# Density of TiSi (Pnma) as a function of biaxial strain in the (001) plane

For TiSi (Pnma), which biaxial strain in the (001) plane gives a density of 4.08 g/cm³? Within 0.01 g/cm³ is close enough. Calculations with PBE in GPAW will tell. The available settings are 0, +0.75, +1.5 and +2.25 %. No others can be run.

To begin, we take 0 %. This yields 4.22 g/cm³.

The current value is too high. It is known that stretching a crystal usually lowers its density. This points towards +1.5 %, which gives 4.13 g/cm³.

From the last two runs, a linear estimate gives roughly +2.33 %. The closest setting we can use is +2.25 %. There the value is 4.08 g/cm³.

This meets the target of 4.08 g/cm³. We stop here.

The following table gathers the runs just described. The order is that in which they were made.

```
strain (%)  density (g/cm³)
0                      4.22
1.5                    4.13
2.25                   4.08
```